Of 8 crystals of space group P2_1/c, we looked for one with a band gap of 5.64 eV to within 0.20 eV, calculating the band gap with GLLB-SC in GPAW for one candidate at a time. The structures had been relaxed beforehand with PBEsol.

The mean atomic mass was already known for each candidate and is listed below.

| candidate | mean atomic mass (u) |
|---|---|
| Y2Si2O7 | 31.5 |
| NaBS2 | 24.5 |
| Pb2P2O7 | 53.5 |
| CaGa2As2 | 65.9 |
| NaCO2 | 16.7 |
| TaNO | 70.3 |
| FeAsS | 54.3 |
| AgP2 | 56.6 |

We relied on a trend seen earlier for crystals of space group P2_1/c, where those with a higher mean atomic mass mostly had a smaller band gap.

The band gap of AgP2, the first candidate, was 1.17 eV. Too low: the next choice was NaBS2, whose mean atomic mass was lower at 24.5 u. The result was 3.79 eV. The result was below the target, so NaCO2 came next, at a lower mean atomic mass of 16.7 u. It gave 5.74 eV. With this result the crystal was identified, and the search was complete.